Runs with SevenNet-l3i5 in SevenNet 0.13.0 are used to find a crystal with a volume per atom of 13.1 Å³, within 0.2 Å³. There are 11 crystals of space group I4_1/amd that contain oxygen to choose from, and they are calculated one at a time. The table below lists the known mean atomic mass of each candidate.

| candidate | mean atomic mass (u) |
|---|---|
| NbO2 | 42 |
| BaCu2O2 | 59 |
| HfSiO4 | 45 |
| NaGdO2 | 53 |
| CaCu2O2 | 40 |
| ZnCuO2 | 40 |
| SiO2 | 20 |
| SrCu2O2 | 49 |
| LaNO4 | 36 |
| LiInO2 | 38 |
| CeSiO4 | 39 |

For crystals of space group I4_1/amd that contain oxygen, earlier results link mean atomic mass and volume per atom. A higher value of one mostly comes with a higher value of the other. The choice of candidates follows this. SiO2 is calculated first. It gives 8.8 Å³. The value is below the target. The next candidate should have a higher mean atomic mass. CeSiO4 has 39 u, and it gives 13.0 Å³. The target of 13.1 Å³ is reached within the tolerance. This crystal is the answer, found after two runs.